The task is to find the share of Nb replaced by Ta at which the volume per atom of Nb (bcc) reaches 18.127 Å³, within 0.009 Å³. r2SCAN calculations in VASP 6.6.1 provide the answer. We can run calculations only at 0, 25, 50, 75 and 100 %.

The first run, at 50 %, gives 18.193 Å³. Too high. Since one point does not fix the direction, a second run at 0 % follows and yields 18.297 Å³. A straight line through the last two runs reaches the target at about 82 %. The nearest available setting is 75 %, which gives 18.157 Å³. From the last two runs, a linear estimate gives about 91 %. The closest setting is 100 %, and it gives 18.123 Å³. This lies within the tolerance around the target of 18.127 Å³, so the search stops after four runs.